There are 11 crystals that contain nickel to choose from. The target is a degree of spin polarisation near the Fermi level of 45 %, with a tolerance of 3 %. The candidates are calculated one after another with PBEsol in CP2K. The structures used here come from an earlier relaxation with r2SCAN. Each candidate has a known mean atomic mass. These values are given below.

```json
[
  {"candidate": "MnFeNi3Pd3", "structure": "Pmmm", "mean atomic mass (u)": 75.77},
  {"candidate": "SrNi2O3", "structure": "Cmmm", "mean atomic mass (u)": 42.17},
  {"candidate": "SrNiO2", "structure": "Cmcm", "mean atomic mass (u)": 44.58},
  {"candidate": "NaNiO2", "structure": "C2/m", "mean atomic mass (u)": 28.42},
  {"candidate": "BaNi3O4", "structure": "Cmmm", "mean atomic mass (u)": 47.18},
  {"candidate": "LiNiO2", "structure": "R-3m", "mean atomic mass (u)": 24.41},
  {"candidate": "CoNi2Ir3Si3", "structure": "P3m1", "mean atomic mass (u)": 93.03},
  {"candidate": "NaNiO2", "structure": "R-3m", "mean atomic mass (u)": 28.42},
  {"candidate": "FeNi", "structure": "CsCl type", "mean atomic mass (u)": 57.27},
  {"candidate": "LuNi5", "structure": "P6/mmm", "mean atomic mass (u)": 78.07},
  {"candidate": "Ni3Pt", "structure": "Cu3Au type", "mean atomic mass (u)": 92.79}
]
```

Among crystals that contain nickel, a higher mean atomic mass mostly goes with a lower degree of spin polarisation near the Fermi level. This is known from earlier results. It helps us choose the next candidate.

The first crystal to be calculated is CoNi2Ir3Si3. It gives 16 %. The value lies below the target. A crystal with a lower mean atomic mass is therefore next. This is MnFeNi3Pd3, at 75.77 u. The result is 44 %. The result lies within the tolerance. This crystal is the answer, found after two runs.